Calculations with PET-MAD-S 1.6 in UPET are used to find the pressure at which the density of Lu2Ti2O7 (Fd-3m) is 7.710 g/cm³, within 0.010 g/cm³. Only the settings 0, 2, 4 and 8 GPa are accessible to the calculations.

Starting at 0 GPa, the calculation returns 7.423 g/cm³. The current value is too low. It is known that pressure raises the density. The search therefore moves to 2 GPa, which yields 7.498 g/cm³.

A linear estimate from the last two runs gives about 7.7 GPa. Since 8 GPa is the nearest available setting, it is used next, yielding 7.711 g/cm³. The result is within the tolerance, so the search is complete after three runs.